Screening crystals of four elements for a target bulk modulus

The aim is to identify which of 11 crystals of four elements has a bulk modulus of 80.55 GPa, within 7.00 GPa. The bulk modulus is calculated for one candidate at a time, using PBEsol in VASP 6.6.1. Values of the formation energy from earlier calculations are available for each candidate and are shown in the table below.

| candidate | structure | formation energy (eV/atom) |
|---|---|---|
| HfSi2SnO8 | Cmmm | −2.61 |
| Sc2AlGaN4 | Pmmm | −1.30 |
| Be2AlCuS4 | I-42m | −0.94 |
| Al6Sb3As2P | P31m | −0.24 |
| Na4ZnCdS4 | I222 | −0.93 |
| LiGaPb2O6 | P-31m | −1.20 |
| BaSbPO2 | P4/mmm | −1.15 |
| NaLi2LaSb2 | P-3m1 | −0.84 |
| AlIn2AsP2 | I-4m2 | −0.30 |
| MgZnGa4O8 | F-43m | −2.07 |
| Al2Ga3InP6 | R3 | −0.41 |

For crystals of four elements, previous results indicate that the bulk modulus is mostly lower where the formation energy is higher. The next candidate is chosen on this basis.

The search begins with Sc2AlGaN4. Its bulk modulus is calculated to be 218.15 GPa.

As the result is too high, a candidate with a higher formation energy is taken next. For Al6Sb3As2P (−0.24 eV/atom), the calculation gives 62.37 GPa.

A linear estimate from the two most recent results puts the target near a formation energy of −0.36 eV/atom. The nearest remaining candidate is Al2Ga3InP6 (−0.41 eV/atom), which yields 81.45 GPa.

This is the crystal that was sought, and the search concludes here.